### Finding a crystal with a given transverse speed of sound among crystals that contain zirconium

Using MACE-MPA-0 in MACE 0.3.16, we look for a crystal with a transverse speed of sound of 3.2 km/s, within 0.1 km/s, among 11 crystals that contain zirconium. The candidates are calculated one by one. The table below lists the mean atomic mass of each candidate, which is already known.

| candidate | mean atomic mass (u) |
|---|---|
| Zr2WMoSi8 (C222) | 57.2 |
| CaZrPI (R3m) | 72.3 |
| ZrIr2MoSi2 (Pmc2_1) | 104.6 |
| ZrFe6Si5Ge (P-6m2) | 49.2 |
| ZrVN2 (R-3m) | 42.5 |
| Zr4CoIr3Sb4 (P-43m) | 124.0 |
| Sc2ZrPbO6 (Pmn2_1) | 48.4 |
| Sr2ZrTaO6 (P4/mmm) | 54.3 |
| ZrNbRu2 (P4/mmm) | 96.6 |
| ZrTi3N4 (Pm-3m) | 36.4 |
| Sr2ZrPbO6 (Fm-3m) | 57.0 |

Earlier results tell us something useful here: among crystals that contain zirconium, the transverse speed of sound is mostly lower when the mean atomic mass is higher. The choice of candidates follows this trend.

Our first run is for Sr2ZrTaO6, which gives 3.4 km/s.

The result is above the target. We therefore pick a crystal with a higher mean atomic mass, Sr2ZrPbO6 (57.0 u), and get 3.3 km/s.

The result is within the tolerance, and this crystal is the one the search was after.